**ZrNbNi2 (Pm): the strain along [010] under uniaxial stress required for a prescribed Fermi velocity**

For ZrNbNi2 (Pm), we searched for the strain along [010] under uniaxial stress yielding a Fermi velocity of 2.298 ×10⁵ m/s within 0.020 ×10⁵ m/s, with each run calculated at the r2SCAN level in VASP 6.6.1. Runs can be carried out only at -3.6, -2.4, -1.2 and 0 %, with no intermediate settings.

Starting at 0 %, we obtain 1.979 ×10⁵ m/s. With the first run placed at one end of the range of settings and its result too low, all remaining candidates lie on a single side. Among them, −2.4 % comes next, and it gives 2.169 ×10⁵ m/s.

A straight line through the last two runs reaches the target at about −4.0 %. The nearest available setting is −3.6 %, which gives 2.305 ×10⁵ m/s. With this result inside the tolerance, the search stops, having taken three runs in total.

The following table gathers the complete set of runs from the preceding discussion, ordered as they were made.

| strain (%) | mean Fermi velocity (×10⁵ m/s) |
|---|---|
| 0 | 1.979 |
| −2.4 | 2.169 |
| −3.6 | 2.305 |